# Which biaxial strain in the (001) plane gives TiSnPb2O6 (Fm-3m) the wanted band gap

For TiSnPb2O6 (Fm-3m), the biaxial strain in the (001) plane is varied until the band gap comes within 0.01 eV of 2.43 eV. All runs use PBEsol in Quantum ESPRESSO. Only -2.25, -1.5, -0.75 and 0 % can be used as settings.

Starting at -0.75 % gives a value of 2.54 eV. This is too high. One run does not show which way to go, so a second run is made at -1.5 %. It gives 2.49 eV.

A straight line through the last two runs reaches the target at about -2.40 %. The nearest available setting is -2.25 %. It gives 2.43 eV. The result meets the target within the tolerance. No further runs are needed.